# The maximum zone-centre phonon frequency without LO shift of crystals of space group P-3m1 and the search for a target value

The question in this part is which of 12 crystals of space group P-3m1 has a maximum zone-centre phonon frequency without LO shift of 362 cm⁻¹, within 20 cm⁻¹, where the maximum zone-centre phonon frequency without LO shift is calculated for one candidate at a time with PET-MAD-S 1.6 in UPET.

The table below gives the mean nearest-neighbour distance for each candidate, taken from earlier calculations.

\begin{tabular}{lr}
\hline
candidate & mean nearest-neighbour distance (Å) \\
\hline
Ba2ZrHfTe6 & 3.08 \\
Cs2NaBr3 & 3.35 \\
Rb4TaGaF12 & 2.10 \\
Hg3Se2S & 2.83 \\
BaCaGa4P4 & 2.56 \\
Pb3TeS2 & 3.05 \\
NbMo3N4 & 2.18 \\
BaSrMg4Bi4 & 3.08 \\
Ag2PtF6 & 2.08 \\
LiSbTe2 & 3.03 \\
BaSrMg4Sb4 & 3.00 \\
BaSrMg4As4 & 2.81 \\
\hline
\end{tabular}

Previous results for crystals of space group P-3m1 reveal a tendency for a larger mean nearest-neighbour distance to accompany a lower maximum zone-centre phonon frequency without LO shift, and the candidates were chosen with this in mind. I started with Pb3TeS2, and its maximum zone-centre phonon frequency without LO shift comes out as 211 cm⁻¹. Since the result is too low, I chose a crystal with a smaller mean nearest-neighbour distance next, namely BaCaGa4P4 (2.56 Å), and it gives 355 cm⁻¹. That is within the tolerance, which identifies this crystal as the one being searched for.